For CaF2 (fluorite), we look for the pressure at which the minimum direct gap comes to 8.305 eV, allowing a deviation of 0.050 eV. Each run uses PBE in VASP. Calculations are available only at the following settings: 0, 4, 8 and 16 GPa.

A first calculation at 0 GPa returns 7.355 eV. Here the first result is too low, and it came from an extreme setting. That leaves settings on one side only. Taking 8 GPa next, we obtain 7.873 eV. Next, a straight line through the two latest points suggests about 14.7 GPa. The nearest available choice, 16 GPa, yields 8.274 eV. Here the result meets the target within the tolerance, and the search is complete after three runs.